### Search for a target density among crystals of two elements

Which of 12 crystals of two elements has a density of 2.8 g/cm³, to within 0.3 g/cm³? The density is obtained candidate by candidate from MS2 calculations in VASP.

The table below lists the candidates together with their known mean atomic mass.

| candidate | structure | mean atomic mass (u) |
|---|---|---|
| SiGe | zinc blende | 50 |
| OsTe2 | Pa-3 | 148 |
| GaAs | rock salt | 72 |
| InP | WC type | 73 |
| AlRu | P2_13 | 64 |
| LaS | rock salt | 85 |
| PbS | P6_3/mmc | 120 |
| MnNi3 | Cu3Au type | 58 |
| AlTc2 | I4/mmm | 74 |
| MgB2 | P6/mmm | 15 |
| RuAs2 | Pnnm | 84 |
| HfN | rock salt | 96 |

The choice of candidates rests on a trend seen in earlier results for crystals of two elements, where a higher mean atomic mass mostly comes with a higher density.

1. Calculated first, AlRu has a density of 7.7 g/cm³.
2. The value lies above the target. The search therefore moves to MgB2, with a lower mean atomic mass of 15 u, and obtains 2.7 g/cm³.

With its result inside the tolerance, this crystal is the one sought, and no further candidates are examined.